Which share of Ti replaced by Sc puts the density of TiN (rock salt) at 4.9 g/cm³, within 0.1 g/cm³? Calculations with PBEsol in VASP settle it. Runs are only available at 0, 25, 50, 75 and 100 %.

I started at 0 % and got 5.5 g/cm³. The value from the first run, at the edge of the available settings, is too high. That leaves one direction only, and 50 % gives 4.9 g/cm³. This is within the tolerance, and the search is done.